What biaxial strain in the (0001) plane brings the mean nearest-neighbour distance of MoS2 (P6_3/mmc) to 2.412 Å? We accept anything within 0.002 Å and find it with SevenNet-0+D3(BJ) calculations in SevenNet. The settings we can run are -1.5, 0, +1.5 and +3 %, and those are the only ones available to us.

A first run at 0 % gives 2.402 Å.

Here the physics tells us where to go: stretching a crystal usually moves its atoms apart. Our value is too low, so we step to +3 % and get 2.424 Å.

The linear estimate from the last two runs is about +1.4 %. We take +1.5 %, the nearest setting we have, which gives 2.413 Å.

This is close enough to 2.412 Å, and we can stop after three runs.

Laid out in order, the runs look like this.

| strain (%) | mean nearest-neighbour distance (Å) |
|---|---|
| 0 | 2.402 |
| 3 | 2.424 |
| 1.5 | 2.413 |